To find which of 9 crystals that contain scandium reaches a band gap of 3.0 eV (within 0.1 eV), I ran SCAN+rVV10 in VASP 6.6.1 on one candidate after another. Earlier calculations give the volume per atom of each candidate, listed in the table below.

\begin{tabular}{lrr}
\hline
candidate & structure & volume per atom (Å³) \\
\hline
ScIn3N4 & P-43m & 15.19 \\
ScInN2 & P-4m2 & 14.91 \\
ScInSeS & R3m & 24.28 \\
ScSiSe3 & P-31m & 24.54 \\
ScTaSn2O6 & Fm-3m & 13.23 \\
ScRhSe & half-Heusler & 18.27 \\
ScRhS & half-Heusler & 16.92 \\
ScBO3 & R-3c & 9.96 \\
ScSiS3 & P-31m & 21.39 \\
\hline
\end{tabular}

Earlier results for crystals that contain scandium suggest that the band gap is mostly smaller when the volume per atom is larger. That guided my choice.

The first run, on ScSiS3, gives 1.4 eV.

That is too low. The next candidate has a smaller volume per atom. It is ScIn3N4, at 15.19 Å³, and it gives 1.4 eV.

The value is too low, so ScTaSn2O6 is tried next for its smaller volume per atom of 13.23 Å³. It gives 2.2 eV.

Linearly, the last two results point to a volume per atom of about 11.27 Å³. The nearest remaining crystal is ScBO3 with 9.96 Å³. It comes out at 4.9 eV.

Short answer: I didn't find one. Based on the results so far and the rule behind the search, the crystal should have a volume per atom between 9.96 Å³ and 13.23 Å³, and I have no untried candidate in that range. For reference, the closest was ScTaSn2O6 with 2.2 eV.